Which of the crystals that contain indium has the wanted band gap: work so far

We are looking for a crystal among 11 crystals that contain indium whose band gap is 0.733 eV, to within 0.050 eV. Each candidate is calculated with PBE in Quantum ESPRESSO 7.5, one after the other.

For each candidate we already know the mean atomic mass, as shown below.

```
candidate,structure,mean atomic mass (u)
In3Sb2P,P3m1,103.2
Al3InAs4,R3m,61.9
AlGaInN3,Imm2,42.3
ZrMnInAu,P4mm,114.5
Sc4AlIn2N7,Imm2,38.2
Hf2InC,P6_3/mmc,121.0
ScGa2InO6,R3,39.5
YSc6InN8,Pmm2,36.6
Al4In3As2P5,Cm,54.1
YSc4AlInN7,Imm2,36.3
In2Au3Bi,C2/m,171.6
```

Among crystals that contain indium, a higher mean atomic mass has mostly gone together with a smaller band gap in earlier results. That trend helps decide which candidate to try next. For the first candidate, In2Au3Bi, the result is 0.000 eV. That is too low, so the next candidate should have a lower mean atomic mass. We chose Hf2InC, whose mean atomic mass is 121.0 u, and it gives 0.000 eV. Since the value is too low, we picked Al3InAs4, which has a lower mean atomic mass of 61.9 u. The result is 0.769 eV. This crystal is the one we were looking for, so the search stops here.